This search runs through 11 crystals that contain phosphorus, one MACE-MPA-0+D3(BJ) calculation in MACE at a time, until a maximum zone-centre phonon frequency without LO shift of 1186.12 cm⁻¹, within 40.00 cm⁻¹, turns up.

Earlier calculations already give the volume per atom of each candidate, listed below.

\begin{tabular}{lr}
\hline
candidate & volume per atom (Å³) \\
\hline
Al2B3PN4 (Imm2) & 8.703 \\
Al6GaP7 (R3m) & 20.156 \\
SbAsP2 (P1) & 21.442 \\
CuPH2O2 (C2/m) & 11.655 \\
AlB5P2N4 (Amm2) & 11.398 \\
AuSbP2Se6 (C2) & 25.623 \\
GaBP2 (P3m1) & 15.156 \\
Na2NbPO6 (R32) & 14.144 \\
K2Hg2SbP (P-6m2) & 30.079 \\
In5Sb2As2P (Imm2) & 30.245 \\
MnZnPCl (R3m) & 21.978 \\
\hline
\end{tabular}

The search draws on a trend in earlier results for crystals that contain phosphorus. Those with a larger volume per atom mostly show a lower maximum zone-centre phonon frequency without LO shift. First up is CuPH2O2, yielding 2300.76 cm⁻¹. That is too high, so we pick a crystal with a larger volume per atom: AuSbP2Se6, with 25.623 Å³. It gives 424.53 cm⁻¹. A straight line through the last two results puts the target at a volume per atom of about 19.953 Å³. Of the remaining candidates, Al6GaP7 comes nearest with 20.156 Å³, and it gives 462.20 cm⁻¹. Too low. We turn to Na2NbPO6, whose volume per atom is smaller at 14.144 Å³, and obtain 1178.55 cm⁻¹. With that, the search finds its crystal and ends.